**A crystal with the target density among crystals of space group Cmmm**

This section describes how I searched 16 crystals of space group Cmmm for a density of 6.88 g/cm³ (within 0.20 g/cm³), computing the density for each candidate in turn with PET-OMat-S in UPET 0.3.1.

For all candidates, the mean atomic mass is known beforehand. The values are listed below.

| candidate | mean atomic mass (u) |
|---|---|
| MnZn6 | 64 |
| YNiPb3 | 154 |
| Fe5Co | 56 |
| W2SO9 | 45 |
| Co2IrSn3 | 111 |
| VMoSi4 | 43 |
| RhIrO4 | 60 |
| NiPtRu2 | 114 |
| FeCoPd2 | 82 |
| ZrFeH2 | 37 |
| NiAg3 | 96 |
| TiSnO4 | 38 |
| La3Pb7 | 187 |
| TaNb3C4 | 63 |
| SnPb3Te4 | 156 |
| TiVGe2 | 61 |

Earlier results for crystals of space group Cmmm show that those with a higher mean atomic mass mostly have a higher density. I used this to guide the choice of the next candidate.

1. The first candidate is NiAg3, whose density comes out as 9.93 g/cm³.
2. To bring the result down, I turned to ZrFeH2, which has a lower mean atomic mass of 37 u. Its result is 6.90 g/cm³.

This crystal is therefore the one I was looking for.